We want the strain along [001] under uniaxial stress at which BaCaTi2O6 (P4/mmm) has a minimum direct gap of 3.186 eV, to within 0.005 eV. To find it we run r2SCANh in the unnamed plane-wave code at several settings. Before these calculations, all structures had been relaxed with PBEsol. Calculations can be done at -2, -1, 0, +1 and +2 %, and at no other setting.

The first run, at 0 %, gives 3.152 eV.

Too low, but one point says nothing about the direction. A second run at +2 % gives 3.069 eV.

Drawing a straight line through the last two points puts the target near -0.8 %. So we go to -1 %, which gives 3.176 eV.

We moved in the right direction, just not far enough. The next run is at -2 %, further on, and gives 3.201 eV.

We stop here with no setting that works. The results for -2 % and -1 % lie on either side of 3.186 eV, and these two settings are next to each other, so there is nothing in between to try. Neither is within the tolerance. The closest is -1 %, giving 3.176 eV, and a straight line between the two results crosses the target at about -1.4 %.